The aim is to find the pressure at which RbYS2 (R-3m) has a lattice parameter c of 22.31 Å, to within 0.01 Å. The runs use LDA in SIESTA. Keep in mind that runs are restricted to 0, 0.5, 1 and 2 GPa.

Run one is at 0 GPa and yields 22.38 Å. The value so far is too high. Since pressure usually shortens the lattice parameters, the next setting to try is 1 GPa. It gives 22.24 Å. A linear estimate from the last two points puts the target near 0.50 GPa. We run the closest available setting, 0.5 GPa, and get 22.31 Å. Close enough to the target of 22.31 Å. The search ends after three runs.

The table below lists every run so far, earliest first.

```
pressure (GPa)  c (Å)
0               22.38
1               22.24
0.5             22.31
```